The question here is which biaxial strain in the (010) plane gives Cd4B3SbO10 (Cm) a minimum direct gap of 2.842 eV, within 0.006 eV, and we settled it with PBE calculations in Quantum ESPRESSO 7.5. Calculations are available only at -3, -2, -1 and 0 %, so the answer is limited to these settings.

Starting at 0 %, we obtain 2.713 eV. With the first run at an extreme setting giving too low a value, there was only one way to go, and -2 % was run next, giving 2.813 eV. From a straight line through the two latest points, the target should lie at about -2.6 %. The closest setting, -3 %, gives 2.843 eV. That settles it: -3 % gives 2.843 eV, which meets the target.